Task: pick out, from 13 crystals of three elements, one with a bulk modulus of 43 GPa (within 6 GPa). The bulk modulus comes from SevenNet-0+D3(BJ) runs in SevenNet, one crystal per run. From earlier calculations we have the formation energy of all candidates. The table lists them.

```
candidate  structure  formation energy (eV/atom)
LuGaO3          C2/m                     −2.8847
BaSrF4         Fd-3m                     −3.9454
ScTaO4          P2_1                     −3.2567
W4Te3Se5          Cm                     −0.4544
Ga4BiSb3       P-4m2                     −0.0428
MgSn5O6         P4mm                     −1.5346
Sc4InN5         Immm                     −1.6824
ZrHf4S10        C2/m                     −1.6756
AlInO3            R3                     −2.3110
SiSn3O8           P2                     −1.9573
LiInO2      P4_12_12                     −1.7622
MgZn6O7          R3m                     −1.6537
Mo4Te3Se5         Pm                     −0.5830
```

We use a rule from earlier results for crystals of three elements. A higher formation energy usually comes with a lower bulk modulus. This guides the choice.

Start with AlInO3. The calculated bulk modulus is 179 GPa.

This is above the target. Next comes Ga4BiSb3, whose formation energy is higher: −0.0428 eV/atom. It gives 47 GPa.

So this crystal is the one sought. We stop here.